The question is which biaxial strain in the (0001) plane brings the mean nearest-neighbour distance of ScGaO3 (R32) to 2.0210 Å within 0.0020 Å. It is answered by runs with PBE in VASP. Runs are possible only at -1, 0, +1 and +2 %.

A first calculation at 0 % yields 2.0157 Å.

So far the value is too low. It is known that stretching a crystal usually moves its atoms apart. This points to +1 % as the next setting. The result is 2.0268 Å.

Neither 0 % nor +1 % gives a result within the tolerance. They are neighbours, and 2.0210 Å lies between their results. The nearest is 0 %, with 2.0157 Å. A straight line between the two reaches the target at about +0.5 %.